# Searching crystals with the zinc-blende structure for a target band gap

To find which of 11 crystals with the zinc-blende structure reaches a band gap of 0.29 eV within 0.05 eV, calculations with PBE in FLEUR MaX-R8.1 are made candidate by candidate. Before these calculations, the structures were relaxed with another method, PBEsol. Listed below is the mean atomic mass of every candidate, which is known in advance.

| candidate | mean atomic mass (u) |
|---|---|
| ZrN | 52.6 |
| HgSe | 139.8 |
| BP | 20.9 |
| GeSn | 95.7 |
| BAs | 42.9 |
| RuGe | 86.8 |
| SiC | 20.0 |
| CuCl | 49.5 |
| CdSe | 95.7 |
| MoP | 63.5 |
| ZnSe | 72.2 |

Since earlier results for crystals with the zinc-blende structure show a higher mean atomic mass mostly going with a smaller band gap, the candidates are chosen accordingly.

For CuCl, the first candidate, the result is 0.66 eV. That is too high, so a crystal with a higher mean atomic mass comes next: ZnSe, whose mean atomic mass is 72.2 u. It gives 1.37 eV. Contrary to the rule of thumb, ZnSe moved the result away from the target. The mean atomic mass therefore does not decide everything, and the search continues. With the result above the target, HgSe is chosen for its higher mean atomic mass of 139.8 u. It gives 0.00 eV. With the result below the target, GeSn is chosen for its lower mean atomic mass of 95.7 u. It gives 0.00 eV. Since the result is too low, the next candidate has a lower mean atomic mass. This is RuGe, at 86.8 u, and it gives 0.32 eV. Since this is within the tolerance of the target value, this crystal is the one that was looked for, found after five runs.